Target: volume per atom = 12.4 Å³ ± 0.9 Å³. Candidates: 11 crystals of three elements. Method: PET-OMAD-S in UPET 0.3.1, one candidate per run. Known mean atomic mass of the candidates:

| candidate | mean atomic mass (u) |
|---|---|
| Sc2GeS4 (I4/mmm) | 41.54 |
| La2InSi (Amm2) | 105.18 |
| Sc5GaN6 (P4/mmm) | 31.55 |
| Cd8Se5S3 (P2/m) | 86.89 |
| ZrTiC2 (C2/m) | 40.78 |
| AlCu6Ge (Pmm2) | 60.11 |
| GaAlP2 (Ima2) | 39.66 |
| Ga6Sb5N (Cm) | 86.76 |
| AuSbS2 (R-3m) | 95.71 |
| In6BiSb5 (P-4m2) | 125.56 |
| Mg2Cd3Te5 (R3m) | 102.38 |

In earlier results for crystals of three elements, the volume per atom mostly rises with the mean atomic mass: a higher mean atomic mass goes with a larger volume per atom. The candidates are chosen accordingly. Starting with Sc5GaN6, the calculated volume per atom is 10.9 Å³. The value is below the target, which calls for a higher mean atomic mass. ZrTiC2, at 40.78 u, gives 11.4 Å³. A straight line through the last two results puts the target at a mean atomic mass of about 59.24 u. Of the crystals left, AlCu6Ge comes nearest, with 60.11 u, and gives 12.1 Å³. The tolerance is met, and this crystal is the one looked for. The search took three runs.